Adjustment of strain along [0001] under uniaxial stress to meet a Fermi velocity specification for GePb2C (R3m)

To find the strain along [0001] under uniaxial stress that brings the Fermi velocity of GePb2C (R3m) to 5.655 ×10⁵ m/s (within 0.007 ×10⁵ m/s), a series of PBEsol calculations was run in VASP. Only the following settings can be checked: -1.5, -0.75, 0, +0.75 and +1.5 %.

At 0 %, the starting point, the result is 5.623 ×10⁵ m/s. Since the value is too low and the direction is not yet known, a second run was made at -0.75 %. It gives 5.595 ×10⁵ m/s. On a linear estimate the target lies at about +0.86 %. Running at the nearest available setting, +0.75 %, yields 5.650 ×10⁵ m/s. This lies within tolerance of the target of 5.655 ×10⁵ m/s, and the search ends after three runs.